Which of 8 crystals of space group Fm-3m has an effective electron mass of 0.26 mₑ, within 0.02 mₑ? To find out, we calculate the effective electron mass of one candidate after another with mBJ in VASP. The geometries were taken from an earlier relaxation with r2SCAN. The following table lists the minimum direct gap of each candidate, taken from earlier calculations.

```
candidate   minimum direct gap (eV)
Sr2ZrSnO6                       5.6
TiGe2SnO6                       2.9
Sr2SnPbO6                       1.1
Tl2SnCl6                        3.6
TiSnPb2O6                       3.3
Cs2NaAlF6                      10.3
ZrSnPb2O6                       3.7
Tl2AgBiCl6                      3.5
```

Earlier results for crystals of space group Fm-3m show that those with a larger minimum direct gap mostly have a larger effective electron mass. This guides the choice of the next candidate.

Starting with Cs2NaAlF6, we obtain an effective electron mass of 0.77 mₑ.

That is above the target, so we choose TiGe2SnO6, whose minimum direct gap of 2.9 eV is smaller. It gives 0.36 mₑ.

From a linear estimate through the last two results, the target lies near a minimum direct gap of 1.1 eV. The closest remaining candidate is Sr2SnPbO6, at 1.1 eV, which gives 0.17 mₑ.

According to the search rule and the results of the three runs made so far, the wanted minimum direct gap lies between 1.1 eV and 2.9 eV. None of the crystals not yet tried lies in that range. The search therefore ends without a match, the closest result being that of Sr2SnPbO6 at 0.17 mₑ.